The task is to find, among 10 crystals that contain hafnium, a crystal with a band gap of 2.8 eV, within 0.1 eV. Each candidate is calculated in turn with WC in GPAW 26.7.0. Before these calculations, all structures had been relaxed with r2SCAN. For every candidate, the mean atomic mass is already known and listed here.

```
candidate	structure	mean atomic mass (u)
Ba3Zr2HfO9	P4/mmm	61.1
Y4Zr3HfO14	R-3m	46.9
HfTa5Ge3C3	P3m1	111.4
Hf3GeO8	Pmmm	61.3
HfCo5NiGe6	Cmm2	74.4
HfVN2	R-3m	64.4
ZrHfV4	Pmma	78.9
HfSnO4	I4_1/amd	60.2
HfTiO4	Pc	48.4
HfSnO4	Pnc2	60.2
```

Among crystals that contain hafnium, a higher mean atomic mass has mostly gone with a smaller band gap in earlier results, which helps us decide what to try.

We start with HfVN2, whose band gap comes out as 0.0 eV.

Too low. We move to HfTiO4, whose mean atomic mass is lower at 48.4 u, and get 2.9 eV.

With this result within the tolerance, we have found our crystal after two runs in total.